The biaxial strain in the (001) plane at which the in-plane stress of NiPt7 (P2/m) equals -3.94 GPa within 0.70 GPa is sought. Calculations are carried out with MACE-MPA-0 in MACE 0.3.16. Only the settings -2, -1, +1 and +2 % are available for runs.

Starting at +1 %, the first result is 3.06 GPa. Because more stretching needs more tensile stress and the current value is too high, -1 % is chosen for the next run. It yields -3.72 GPa. The target is thereby met within the tolerance, so no further runs are made.